## Biaxial strain in the (001) plane and the strain normal to the plane of Si7Sn (P-43m)

At which biaxial strain in the (001) plane does the strain normal to the plane of Si7Sn (P-43m) reach -0.427 %, within 0.080 %? This is answered by calculations with PBE in GPAW. The admissible settings are -1, -0.5, +0.5 and +1 %, and no values between them are computed.

The search starts at -0.5 %. The result there is 0.384 %. The value so far is too high. Since a crystal that is stretched in a plane usually gets thinner across it, the next setting is +1 %, which gives -0.771 %.

From a linear estimate based on the last two runs, the target should be reached at roughly +0.55 %. The nearest available setting is +0.5 %, so the next run is made there. It gives -0.385 %. The target is reached within the tolerance after three runs, and the search ends here.